A screen of crystals of space group P3m1 that contain sulfur for a chosen effective electron mass

We screened 14 crystals of space group P3m1 that contain sulfur for an effective electron mass of 0.330 mₑ, within 0.009 mₑ, by calculating one candidate at a time with GLLB-SC in GPAW 26.7.0. The crystal structures had been relaxed with r2SCAN before these calculations.

The following table lists the candidates together with their minimum direct gap, taken from earlier calculations.

<table>
<tr><th>candidate</th><th>minimum direct gap (eV)</th></tr>
<tr><td>Be3Cd3SeS5</td><td>3.031</td></tr>
<tr><td>Cd6Te3Se2S</td><td>0.670</td></tr>
<tr><td>MgCdSnS3</td><td>1.942</td></tr>
<tr><td>Zn4TeSeS2</td><td>0.841</td></tr>
<tr><td>Zn3HgS4</td><td>1.884</td></tr>
<tr><td>Zn5CdS6</td><td>2.965</td></tr>
<tr><td>Zn3SeS2</td><td>2.584</td></tr>
<tr><td>Mg8TeSe3S4</td><td>3.054</td></tr>
<tr><td>Mg3Zn3TeS5</td><td>1.224</td></tr>
<tr><td>MgSnPbS3</td><td>1.082</td></tr>
<tr><td>ZnHgS2</td><td>1.065</td></tr>
<tr><td>ZnHgSeS</td><td>0.949</td></tr>
<tr><td>Mg3Hg3SeS5</td><td>0.896</td></tr>
<tr><td>MgPbS2</td><td>2.980</td></tr>
</table>

For crystals of space group P3m1 that contain sulfur, earlier results indicated that the effective electron mass was mostly larger when the minimum direct gap was larger. The choice of candidates followed this trend.

The calculation for Zn4TeSeS2, the first candidate, yielded 0.159 mₑ. This result was too low, so a crystal with a larger minimum direct gap was taken next: MgCdSnS3, with 1.942 eV, gave 0.326 mₑ. This crystal was accordingly the one sought, and no further candidates were examined after two runs.